# Picking a crystal from films that contain tin by its band gap

Among 10 films that contain tin, I wanted one with a band gap of 0.87 eV, to within 0.10 eV. The band gap was calculated with PBEsol in VASP 6.6.1 for one candidate at a time.

For each candidate, the mean nearest-neighbour distance from earlier calculations is as follows.

| candidate | crystal structure | film | mean nearest-neighbour distance (Å) |
|---|---|---|---|
| AgAuSn(100) | I4mm | 7.3 Å | 2.79 |
| Mg3Sn(0001) | P6_3/mmc | 10.4 Å | 3.09 |
| SnPbTeS(11-20) | R3m | 4.3 Å | 2.72 |
| Ca2SnO4(010) | Pbam | 4.8 Å | 2.10 |
| SnPbSeS(11-20) | R3m | 8.4 Å | 2.70 |
| SnSiO4(110) | C222_1 | 10.2 Å | 1.70 |
| CdAuSn8(010) | C222 | 5.9 Å | 2.82 |
| SnS2(110) | I-42d | 10.2 Å | 2.35 |
| CdSnP2(11-20) | R3m | 4.2 Å | 2.45 |
| Mg2Zn3SnO6(10-10) | – | 10 Å, Sn at the surface | 2.02 |

Among films that contain tin, a larger mean nearest-neighbour distance has mostly gone with a smaller band gap in earlier results, so I let that guide which candidate to try.

First candidate: SnS2(110), with 1.52 eV. Too high. I moved to SnPbSeS(11-20), whose mean nearest-neighbour distance is larger at 2.70 Å, and got 0.89 eV. This crystal fits the target within the tolerance, and I stopped the search after two runs.